Out of 10 crystals of space group C2/m, we want the one with a density of 15.1 g/cm³, within 0.5 g/cm³. Calculations use PET-OMat-S in UPET and treat one candidate at a time.

Below is the mean atomic mass of each candidate, known before the search starts.

| candidate | mean atomic mass (u) |
|---|---|
| Co5Ru | 66 |
| TaAs2 | 110 |
| Al3Cu4 | 48 |
| Al7Cu | 32 |
| Ta6Mo | 169 |
| Mg6SbAsP2 | 40 |
| Ni4Pt3 | 117 |
| Si7Sn | 39 |
| Ce3ZrO8 | 53 |
| Nb3Mo2N5 | 54 |

In earlier work on crystals of space group C2/m, crystals with a higher mean atomic mass mostly had a higher density. We rely on this trend, within crystals of space group C2/m, to pick the next candidate.

The first candidate is Al3Cu4, and its density comes out as 6.0 g/cm³. With the value too low, the next choice is Ni4Pt3, which has a higher mean atomic mass of 117 u and gives 14.9 g/cm³. So this is the crystal we were looking for.